Using SIESTA with optB88-vdW, several runs were made to find the biaxial strain in the (0001) plane at which MgI2 (CdI2 type) has a density of 4.45 g/cm³, allowing a difference of 0.01 g/cm³. Only a fixed set of settings is available for the runs, namely -1.6, -0.8, 0, +0.8 and +1.6 %.

A first run is made at 0 %, and it gives 4.38 g/cm³.

Because stretching a crystal usually lowers its density, and the value at this point is too low, it makes sense to move to −0.8 %. This run gave 4.42 g/cm³.

From the last two runs, a straight line would reach the target near −1.40 %. Since the nearest available setting is −1.6 %, the next run uses it and gives 4.47 g/cm³.

The search ends without a match. The results for −1.6 % and −0.8 % bracket the target of 4.45 g/cm³, but both are outside the tolerance, and there is no setting between them. The nearest result is 4.47 g/cm³, from −1.6 %. Drawing a straight line between the two results gives an estimate of about −1.28 % for the target.